For KCaCO3F (P-6m2), we search for the biaxial strain in the (0001) plane that brings the in-plane stress to -1.31 GPa, accepting any result within 0.30 GPa. All runs use PET-MAD-S 1.6 in UPET 0.3.1. Runs are available at -2, -1, +1 and +2 % and at no other settings.

Starting at +1 %, we get a result of 1.26 GPa. The value obtained so far is too high. Since more stretching needs more tensile stress, the next run uses -1 %, which gives -1.42 GPa. That is within the tolerance, and the search stops here, after two runs in total.